At what biaxial strain in the (001) plane does the volume per atom of Al4SbAs3 (P-43m) come to 24.95 Å³, within 0.03 Å³? I answered this with PBEsol calculations in VASP. For this part of the report, the only settings that could be modelled were 0, +0.75, +1.5 and +2.25 %.

A first run was made at 0 %, and the result is 24.44 Å³. It is known that stretching a crystal usually gives it more volume. As the result up to this point was too low, this pointed towards +1.5 %, which gave 24.79 Å³.

A linear estimate based on the last two runs gives about +2.19 %. The nearest available setting is +2.25 %, and there the result is 24.95 Å³. This is close enough to 24.95 Å³ to meet the tolerance, and so the search ended.

The following table brings together all of the runs, listed in the order they were completed.

```
strain (%)  volume per atom (Å³)
0                          24.44
1.5                        24.79
2.25                       24.95
```